Among 9 crystals of space group P-3m1, I searched for the one whose formation energy is -0.45 eV/atom, with a tolerance of 0.10 eV/atom. I calculated the formation energy for each candidate in turn using SevenNet-0 in SevenNet. The following table shows the mean nearest-neighbour distance of the candidates, as known from earlier calculations.

```
candidate,mean nearest-neighbour distance (Å)
Bi2O3,2.415
Ag3Br2Cl,2.878
Ba3TiTa2O9,2.207
Y2O3,2.289
Fe8Ni3Cu,2.516
SrZn2Sb2,2.862
Sr2ZrTiS6,2.591
Ti4Fe2CN,2.222
Nb4BCO2,2.240
```

Among crystals of space group P-3m1, a larger mean nearest-neighbour distance mostly goes with a higher formation energy, according to earlier results. This helped me decide which candidate to try.

I began the search with Bi2O3 and obtained -1.20 eV/atom. Since the result was below the target, I moved to a larger mean nearest-neighbour distance and tried Sr2ZrTiS6 (2.591 Å), which gave -1.60 eV/atom. The result for Sr2ZrTiS6 moved away from the target, against the rule of thumb, so the mean nearest-neighbour distance is clearly not all that matters. I continued the search anyway. To bring the result up, I went to SrZn2Sb2, which has a larger mean nearest-neighbour distance (2.862 Å). Its result was -0.49 eV/atom. This crystal matches the target of -0.45 eV/atom within the tolerance, which ended my search.